Among 11 crystals of two elements, one with a mean nearest-neighbour distance of 1.944 Å to within 0.040 Å was sought. Candidates were calculated one at a time with rev-vdW-DF2 in VASP. Below, the candidates are listed together with their mean atomic mass, which is known beforehand.

| candidate | structure | mean atomic mass (u) |
|---|---|---|
| PdO2 | CdI2 type | 46.14 |
| CuAu7 | Fm-3m | 180.29 |
| CdS | rock salt | 72.23 |
| PbSe | P6_3/mmc | 143.09 |
| CuO2 | Cmcm | 31.85 |
| GeSn | zinc blende | 95.67 |
| HBr | Cmc2_1 | 40.46 |
| HgBr | rock salt | 140.25 |
| TiTe2 | Pa-3 | 101.02 |
| GeO | Cmc2_1 | 44.31 |
| As2Se3 | Pnma | 77.35 |

The choice of candidates was guided by earlier results for crystals of two elements, in which those with a higher mean atomic mass mostly show a larger mean nearest-neighbour distance.

The search opens with PdO2, whose mean nearest-neighbour distance comes out at 2.025 Å. As the value is above the target, HBr is chosen next for its lower mean atomic mass of 40.46 u, and it gives 1.472 Å. Since the value is below the target, the next choice is GeO, whose mean atomic mass is higher at 44.31 u. The result is 1.956 Å. This matches 1.944 Å within the tolerance, and the search ends with this crystal.